Using PBE in the unnamed code, the elastic constant C13 is calculated for one candidate after another, in order to find which of 11 crystals that contain molybdenum reaches 116.51 GPa within 6.00 GPa.

The formation energy of each candidate is known from earlier calculations and is listed below.

| candidate | structure | formation energy (eV/atom) |
|---|---|---|
| TaWMoN3 | R3 | -0.51 |
| K2OsMoO6 | P4/mmm | -1.66 |
| W2MoN3 | I4/mmm | -0.06 |
| TiAg2MoO6 | P4/mmm | -1.58 |
| WMo3N4 | P-3m1 | -0.32 |
| CsYWMoO8 | P3m1 | -2.54 |
| K2IrMoO6 | P4/mmm | -1.51 |
| Na2TiMoO6 | P4/mmm | -2.25 |
| RuMoN2 | R-3m | 0.37 |
| TiIn2MoO6 | P4/mmm | -1.77 |
| TiMo2N3 | P-3m1 | -0.77 |

Since earlier results for crystals that contain molybdenum show that a higher formation energy mostly accompanies a higher elastic constant C13, this relation serves as a guide in choosing among the candidates.

The first crystal calculated is RuMoN2, with a result of 240.96 GPa. As the value exceeds the target, the next candidate should have a lower formation energy. This is K2IrMoO6, at -1.51 eV/atom, which gives 71.50 GPa. The last two results, joined by a straight line, point to a formation energy of about -1.01 eV/atom. The nearest candidate left is TiMo2N3 (-0.77 eV/atom), which gives 194.62 GPa. Since the required formation energy should lie between -1.51 eV/atom and -0.77 eV/atom, as the results and the guiding rule indicate, and since no untried candidate has a formation energy in that interval, the search closes without a result. The closest value found was K2IrMoO6's, 71.50 GPa.